Matching a target Young's modulus within crystals that contain lithium

We are looking for a crystal among 11 crystals that contain lithium with a Young's modulus of 43 GPa, give or take 5 GPa. Each candidate is calculated in turn with PET-OMat-S in UPET. We start from the volume per atom of the candidates, which earlier calculations have already provided.

| candidate | volume per atom (Å³) |
|---|---|
| Li6VPO8 (Pm) | 10.419 |
| LiScC2 (P4/nmm) | 10.786 |
| LiGaS2 (R-3m) | 16.788 |
| Li2AlGaGe2 (Ima2) | 18.252 |
| LiGa2Ru (Heusler) | 13.970 |
| LiMgPdSn (P4_222) | 17.629 |
| LiTi4CuS8 (F-43m) | 18.284 |
| Li2FeSiO4 (I-42m) | 10.676 |
| CsLiBr2 (P4/nmm) | 34.691 |
| LiPdPt3 (P2_1/m) | 14.884 |
| LiNi3C (Pm-3m) | 10.463 |

Among crystals that contain lithium, a larger volume per atom has mostly gone together with a lower Young's modulus in earlier results, which helps guide the choice here. We start with Li2AlGaGe2, which gives 114 GPa. The result is above the target, so we move to a larger volume per atom and try CsLiBr2, at 34.691 Å³. It gives 14 GPa. That is too low, so we pick a crystal with a smaller volume per atom next: LiTi4CuS8, whose volume per atom is 18.284 Å³. It gives 77 GPa. After three runs, the search ends without a hit. The results and the search rule point to a volume per atom between 18.284 Å³ and 34.691 Å³ for the crystal we are after, and no candidate left on the list sits there. Closest result: CsLiBr2, with 14 GPa.